## Finding the biaxial strain in the (001) plane that gives Nb (bcc) the volume per atom we want

So, for Nb (bcc): which biaxial strain in the (001) plane brings its volume per atom to 18.008 Å³, to within 0.040 Å³? We'll work it out with r2SCAN, using the unnamed code. We can only run it at -3, -1.5, 0, +1.5 and +3 %, so those are the settings to pick from.

The first run, at +1.5 %, gives 18.229 Å³.

We know that stretching a crystal usually gives it more volume. With the current value too high, the sensible next step is 0 %, and that gives 18.003 Å³. So we're within the tolerance, and that ends the search.